For Ni6SiGe (P4/mmm), find the strain along [001] under uniaxial stress that gives a uniaxial stress of -3.89 GPa, within 0.40 GPa. Method PBE, program VASP. Settings other than -2, -1, +1 and +2 % cannot be run.

The first setting, +1 %, gives 1.87 GPa. Because more stretching needs more tensile stress and the current value is too high, -2 % is tried next. It gives -3.64 GPa. That meets the target of -3.89 GPa within tolerance after two runs. Search complete.